A search was undertaken among 8 crystals of two elements for an electronic permittivity of 4.5, within 0.2. Candidates are treated individually, with PBEsol+D3(BJ) in VASP. Earlier calculations give the following values of the minimum direct gap for the candidates.

```
candidate	structure	minimum direct gap (eV)
La2O3	P-3m1	3.9
AlP	wurtzite	2.4
BN	wurtzite	8.3
GaP	zinc blende	2.0
AlP	zinc blende	3.4
TeO3	R-3c	1.5
RbBr	CsCl type	4.4
CaO	rock salt	3.9
```

Among crystals of two elements, earlier results indicate that a larger minimum direct gap mostly goes with a lower electronic permittivity. The selection of candidates is guided accordingly.

The first candidate is AlP (zinc blende), whose electronic permittivity comes out as 8.3. Since the value exceeds the target, the next candidate was chosen with a larger minimum direct gap. This is BN, at 8.3 eV, and the result was 4.6. This crystal meets the requirement, and the search is accordingly closed.